Using VASP 6.6.1 with r2SCAN+D3(BJ), we search for the biaxial strain in the (010) plane at which the band gap of Al7InP4N4 (Cm) equals 0.595 eV, allowing 0.020 eV. We used structures previously relaxed at the PBE level. Runs can be performed at 0, +1, +2 and +3 %, but not at any intermediate setting.

The first calculation, at 0 %, yields 0.744 eV.

The first run used an end setting of the range and gave a value that is too high, so only settings on one side remain. We therefore continue with +2 %, which gives 0.445 eV.

Fitting a straight line to the last two runs gives about +1.0 %. Running at +1 %, the nearest setting, yields 0.601 eV.

The result falls within the tolerance, and no further runs are needed.

The runs are gathered in the table that follows, in the order they were performed.

| strain (%) | band gap (eV) |
|---|---|
| 0 | 0.744 |
| 2 | 0.445 |
| 1 | 0.601 |